We search 9 crystals of space group P-6m2 for a maximum zone-centre phonon frequency without LO shift of 319.20 cm⁻¹ within 20.00 cm⁻¹, running rev-vdW-DF2 in Quantum ESPRESSO for one candidate after another. The table lists the bulk modulus of each candidate, taken from earlier calculations.

| candidate | bulk modulus (GPa) |
|---|---|
| TaWTe4 | 37.4 |
| GaN | 88.0 |
| GaBAsN | 69.3 |
| BSb | 46.9 |
| WMo3Te6Se2 | 44.1 |
| WMoTe2Se2 | 46.7 |
| GePbC2 | 60.0 |
| WMoSe4 | 50.0 |
| B2PN | 91.2 |

In earlier results for crystals of space group P-6m2, the maximum zone-centre phonon frequency without LO shift is mostly higher where the bulk modulus is higher. The search relies on this within these crystals. Starting with TaWTe4, we obtain a maximum zone-centre phonon frequency without LO shift of 228.89 cm⁻¹. Below the target, so the search turns to a higher bulk modulus. WMoTe2Se2, at 46.7 GPa, yields 328.95 cm⁻¹. This is the crystal the search was looking for.